Finding the thickness of a film with (11-20) faces that gives Mg2ZnHgTe4 (R3m) a set electron affinity

Which thickness of a film with (11-20) faces gives Mg2ZnHgTe4 (R3m) an electron affinity of 3.888 eV, within 0.030 eV? Runs with PBE in VASP settle it. The available settings are 4.6, 6.9, 9.1 and 11.4 Å, and no others.

At 4.6 Å, the first result is 3.445 eV. Since the first run, at an extreme setting, came out too low, the search can only move in one direction. 6.9 Å is next and yields 3.766 eV. The target is still not reached after a step in the right direction, so the next run is at 9.1 Å: 3.874 eV. That meets the target 3.888 eV within the tolerance. Search complete after three runs.